Candidate selection for a required volume per atom among crystals that contain manganese

The task is to find which of 16 crystals that contain manganese has a volume per atom of 21.00 Å³, to within 0.40 Å³. The volume per atom is calculated for one candidate at a time with PBE in VASP. Each candidate's mean atomic mass is known in advance, as shown here.

| candidate | structure | mean atomic mass (u) |
|---|---|---|
| Mn2AsCl | P-6m2 | 55.1 |
| Li2MgMn3O8 | R-3m | 23.6 |
| Mn3Cu3Sn2 | P-6m2 | 74.1 |
| BaSrMn2O6 | P-6m2 | 43.1 |
| MnFe4Co3Pt2 | Pm | 84.5 |
| Mg3MnTe4 | P-4m2 | 79.8 |
| MnFeAs2O6 | R3m | 35.7 |
| BaMn2As4 | Fddd | 78.1 |
| MnFeNi | I4mm | 56.5 |
| V3MnAs2 | Pm | 59.6 |
| BaCaMn2O6 | Fm-3m | 38.3 |
| Dy3Mn2Ga3 | Cmcm | 100.8 |
| MnPtSb | half-Heusler | 123.9 |
| MnFeCo5Pt | Pmmm | 75.1 |
| Mn2Pd3Sn | P-3m1 | 91.3 |
| HfMn2SnO6 | R3 | 50.3 |

In crystals that contain manganese, earlier calculations show the volume per atom tending to be larger when the mean atomic mass is higher. Candidates are chosen with this in mind.

We began with MnFeCo5Pt, which gives 11.94 Å³.

This is below the target, so a crystal with a higher mean atomic mass was chosen next: Dy3Mn2Ga3, whose mean atomic mass is 100.8 u. It gives 20.90 Å³.

The result lies within tolerance of the target of 21.00 Å³, so the search closes with this crystal.